This memo describes a search for the pressure at which C (R-3m) has a volume per atom of 8.40 Å³, within 0.04 Å³. Each run is a calculation with GFN1-xTB in tblite 0.8.0. Only the settings 0, 1, 2, 3 and 4 GPa can be used for the calculations.

The search begins at 3 GPa. The result is 8.06 Å³.

The value so far is too low. Since pressure lowers the volume per atom, the next run moves to 2 GPa, which gives 8.22 Å³.

A linear estimate from the last two runs puts the target at about 0.9 GPa. We run the nearest available setting, 1 GPa, and get 8.42 Å³.

This meets the tolerance, and no further runs are needed.